# Finding the thickness of a film with (11-20) faces that sets the mean nearest-neighbour distance of HfB2 (P6/mmm)

This search looks for the thickness of a film with (11-20) faces at which the mean nearest-neighbour distance of HfB2 (P6/mmm) comes to 1.995 Å, within 0.001 Å. Each run uses PBEsol in VASP. Only the values 6.3, 7.8, 9.4 and 10.9 Å can be sampled in the calculations.

The search begins at 9.4 Å, which gives 1.999 Å. The value is too high. A second run, at 6.3 Å, is needed to see which way to go. It gives 1.986 Å. The target lies between the results at 6.3 Å and 9.4 Å. The next run is at 7.8 Å, between the two. It gives 1.996 Å. The value is within the tolerance. No further runs are needed. The search took three runs.